# Matching a set band gap within a group of crystals that contain aluminium

Which of 13 crystals that contain aluminium has a band gap of 4.682 eV, within 0.200 eV? The band gap is calculated for one candidate at a time, with PW91 in VASP 6.6.1. The calculations used structures relaxed beforehand with PBEsol.

Each candidate's mean atomic mass is known beforehand, as listed below.

```
candidate  structure  mean atomic mass (u)
ScAlO3           R3c                    24
Y3AlN4        I4/mmm                    44
AlF3            R-3c                    21
AlAgGe2O6        R-3                    38
Al2Co9Ge      P4/mmm                    55
ScAlN2          C2/m                    25
Al3Cu           C2/m                    36
AlIn5Ni3        P3m1                    86
LiAlO2      P4_12_12                    16
YScAl2O6      P2_1/c                    28
AlB2PN2           Cm                    18
AlGa4Sb5         R3m                    91
Al2Ni9Ge      P4/mmm                    55
```

In crystals that contain aluminium, the mean atomic mass and the band gap mostly move in opposite directions, as earlier results show. Those with a higher mean atomic mass thus tend to have a smaller band gap. This guided the search.

AlIn5Ni3 is calculated first. Its band gap comes out as 0.000 eV.

The value is too low. The search moves to a lower mean atomic mass. Y3AlN4, with 44 u, gives 0.492 eV.

The result is too low. The next crystal, LiAlO2, has a lower mean atomic mass of 16 u. It yields 4.769 eV.

This crystal is therefore the one sought.